# Search among crystals of space group Cm that contain phosphorus for a target effective hole mass

Which of 11 crystals of space group Cm that contain phosphorus has an effective hole mass of 0.125 mₑ, within 0.020 mₑ? We calculate the effective hole mass for one candidate at a time, with PBEsol in GPAW.

For each candidate, the band gap from earlier calculations is listed below.

```
candidate    band gap (eV)
AlIn5P6              0.895
Cs4Si2AsP3           1.162
In6AsP5              0.421
Al3As2P              1.299
Al3In3As5P           0.720
AlIn2AsP2            0.976
Al5As3P2             1.296
Al5InAs5P            1.369
Cs4Si2As3P           1.067
Al4As3P              1.610
Ga4In2As3P3          0.600
```

Earlier results show that for crystals of space group Cm that contain phosphorus the band gap and the effective hole mass mostly rise together: a larger band gap, a larger effective hole mass. The choice follows this rule.

1. Run 1, AlIn5P6: 0.164 mₑ.
2. Too high. We move to a smaller band gap and take Al3In3As5P (0.720 eV), which gives 0.132 mₑ.

That matches the target of 0.125 mₑ, so this crystal is the one sought. The search ends after two runs.